## Finding the biaxial strain in the (001) plane that gives VZn3 (Cu3Au type) a chosen volume per atom

Which biaxial strain in the (001) plane gives VZn3 (Cu3Au type) a volume per atom of 13.81 Å³, to within 0.02 Å³? SevenNet-0 runs in SevenNet settle this. Only the settings -4.5, -3, -1.5 and 0 % are available for runs.

A first run at 0 % yields 14.08 Å³. So far the value is too high, and stretching a crystal usually gives it more volume. Hence the next run uses -3 %. Result: 13.80 Å³. This matches the target of 13.81 Å³ within the tolerance, so the search ends after two runs.